At which share of Sc replaced by Al does the bulk modulus of ScN (rock salt) reach 202.0 GPa, within 1.0 GPa? We answer this with PBE calculations in Quantum ESPRESSO 7.5. The choice of settings is limited to 0, 25, 50, 75 and 100 %.

We start at 100 % and obtain 250.7 GPa. The first result, taken at an end of the range, was too high. This leaves only one direction open. Running with 50 % gives 212.9 GPa.

The linear estimate from the last two runs is about 36 %. We use the closest setting, 25 %, and get 202.2 GPa. The deviation from the target of 202.0 GPa is within the tolerance, so no further runs are needed.